Finding a target band gap among crystals of four elements

I am searching 12 crystals of four elements for a band gap of 3.944 eV, within 0.100 eV, calculating one candidate at a time with MS2 in GPAW.

Earlier calculations give the following formation energies for the candidates:

| candidate | structure | formation energy (eV/atom) |
|---|---|---|
| GaIn2BP4 | P-4m2 | -0.074 |
| BaGaGeH | P3m1 | -0.545 |
| Al2GaAsP2 | Imm2 | -0.605 |
| Be2InN2Cl | P-6m2 | -0.393 |
| LaBe2N2Cl | P-6m2 | -0.848 |
| Na2LiInP2 | P-4m2 | -0.536 |
| MgGeSbAs | I2_12_12_1 | -0.177 |
| NaCNO | R3m | -0.913 |
| BaSrHf2O6 | Fm-3m | -3.381 |
| Li2ScBiS4 | C2/m | -1.373 |
| YBe2N2Cl | P-6m2 | -1.039 |
| Li2YScS4 | C2/m | -2.002 |

Previous results for crystals of four elements link a higher formation energy with a smaller band gap in most cases, and I choose the next candidate with that in mind.

I started with Li2ScBiS4 and got 1.841 eV. That falls short, so I went to a lower formation energy with BaSrHf2O6 (-3.381 eV/atom): 3.909 eV. This is within tolerance, so the search ends here after two runs.